**Tuning the minimum direct gap of CaBHO3 (P2_1/c) through the biaxial strain in the (001) plane**

The question was what biaxial strain in the (001) plane brings the minimum direct gap of CaBHO3 (P2_1/c) to 5.30 eV, give or take 0.01 eV. I searched for the answer with RPBE+D3 in GPAW 26.7.0. The structures themselves come from an earlier relaxation with PBE. I can't choose the setting freely. The runs can be done at -2, -1, 0, +1 and +2 % and at no other values.

Starting at 0 %, I got a value of 5.24 eV. This was too low. To see which way the value moves, I ran +1 % as well and got 5.20 eV. The last step went the wrong way, so I tried −2 % on the other side. It gave 5.30 eV. Close enough to the target, so I stopped here.